Here the task is to tune the pressure until the volume per atom of Al2Au (antifluorite) is 17.0 Å³, within 0.1 Å³. The runs are done with PBEsol in VASP. You can only run the calculation at the following settings: 0, 4, 8, 12 and 16 GPa.

The first run, at 0 GPa, gives 18.0 Å³. So far the value is too high. Since pressure lowers the volume per atom, the next run uses 8 GPa, which gives 17.0 Å³. This is within the tolerance, so the search ends here.